Among 11 crystals of three elements, one is sought whose Fermi velocity lies within 0.200 ×10⁵ m/s of 13.926 ×10⁵ m/s. Each candidate is calculated in turn with RPBE in Quantum ESPRESSO. Structural relaxation preceded these calculations and was done with PBE.

Already available for all candidates is the mean atomic mass, tabulated below.

\begin{tabular}{lrr}
\hline
candidate & structure & mean atomic mass (u) \\
\hline
ZnCd2Ag & Heusler & 100 \\
LaMgHg2 & Heusler & 141 \\
Co2NiRu & P-6m2 & 69 \\
HfNbC2 & P4/mmm & 74 \\
AlCu2Pt & Cmmm & 87 \\
LiCd2Ru & Heusler & 83 \\
Zr2NCl & P-6m2 & 58 \\
In2SbN & P-4m2 & 91 \\
CuSbSe2 & R3m & 86 \\
NiCuRu & I4mm & 74 \\
Mn2ZnAu & P4/mmm & 93 \\
\hline
\end{tabular}

Within crystals of three elements, the mean atomic mass and the Fermi velocity have so far tended to rise together, those with a higher mean atomic mass mostly having a higher Fermi velocity. This informs the selection. The search starts with HfNbC2, which gives 6.992 ×10⁵ m/s. This is too low, so a crystal with a higher mean atomic mass is taken next: ZnCd2Ag, with 100 u. It gives 13.843 ×10⁵ m/s. This crystal meets the target of 13.926 ×10⁵ m/s, which concludes the search after two runs.